Find which of 12 crystals that contain indium has a band gap within 0.080 eV of 0.650 eV. Each candidate is calculated in turn, using PBE in SIESTA 5.4.2. Structural relaxation had been carried out beforehand with LDA. The table gives the known mean atomic mass of each candidate.

```
candidate   structure  mean atomic mass (u)
InMo3S3        P6_3/m                 71.26
YSc3InN5           Cm                 40.86
In4Bi3P          Amm2                139.65
TiInO3            R3c                 42.14
Ga2In2P3F3         R3                 51.90
InAg6Sn        P4/mmm                110.09
Sc2InN3          C2/m                 41.13
ZnIn2S4        spinel                 60.47
InHO2            Pnnm                 36.96
Sc2InN3          P3m1                 41.13
InHO2            Pa-3                 36.96
Al4InSbAs4       Imm2                 64.42
```

Earlier results for crystals that contain indium show that those with a higher mean atomic mass mostly have a smaller band gap. This guides the choice.

Candidate 1 is InAg6Sn, with a band gap of 0.000 eV.

Below target, so the next candidate has a lower mean atomic mass. This is InMo3S3, at 71.26 u, giving 0.000 eV.

Too low. We therefore take Ga2In2P3F3, whose mean atomic mass is lower (51.90 u), and obtain 0.000 eV.

The value is too low. Moving to a lower mean atomic mass, InHO2 (Pnnm) (36.96 u) gives 2.215 eV.

From the last two results, a straight line places the target at about 47.52 u in mean atomic mass. We take TiInO3 (42.14 u) and obtain 0.000 eV.

The result is too low, so a crystal with a lower mean atomic mass comes next: YSc3InN5, with a mean atomic mass of 40.86 u. It gives 0.693 eV.

This crystal therefore meets the requirement, which ends the search.